Which of the crystals of space group R3m that contain nitrogen has the wanted mean nearest-neighbour distance

From 12 crystals of space group R3m that contain nitrogen, find one with a mean nearest-neighbour distance of 2.13 Å, to within 0.02 Å. Candidates are calculated singly with PBE in VASP.

Already available for every candidate is its mean atomic mass:

| candidate | mean atomic mass (u) |
|---|---|
| Sc4Al2GaN7 | 28.7 |
| ZrHfCN | 73.9 |
| NbVCN | 42.5 |
| TiMoHN | 39.7 |
| CoNi3N | 49.8 |
| ZrHf4CN4 | 87.3 |
| TaNb2V2N5 | 53.9 |
| LiCNO | 12.2 |
| Ga4As2PN | 59.2 |
| AlIn4N5 | 55.6 |
| Tl3S3N | 103.3 |
| CaHfPN | 65.9 |

Earlier results for crystals of space group R3m that contain nitrogen show that those with a higher mean atomic mass mostly have a larger mean nearest-neighbour distance. This guides the choice of the next candidate. First comes TiMoHN. Its mean nearest-neighbour distance is 2.09 Å. Below the target: a higher mean atomic mass is needed, and NbVCN, at 42.5 u, gives 2.12 Å. Since this result meets the target within the tolerance, this crystal is the answer.